Using VASP with mBJ, I determine at which shear strain between [110] and [001] the band gap of SiC (zinc blende) is 2.128 eV, to within 0.020 eV. For the structures, I used those obtained earlier by relaxation with HSE06. The set of settings I can compute is fixed to 0, +1.5, +3 and +4.5 %, and no other setting can be checked.

At 0 %, the first calculation yields 2.339 eV. Because the starting setting was already at the edge of the range and its result was too high, the search can only move in one direction. I take +3 % and obtain 2.167 eV. I continue further in the same direction, to +4.5 %. The result is 2.062 eV. Result of the search: no setting qualifies. The target of 2.128 eV sits between the values from +3 % and +4.5 %, two neighbouring settings, and both miss the tolerance. The best I have is +3 %, at 2.167 eV. A straight line through both results crosses 2.128 eV at about +3.6 %.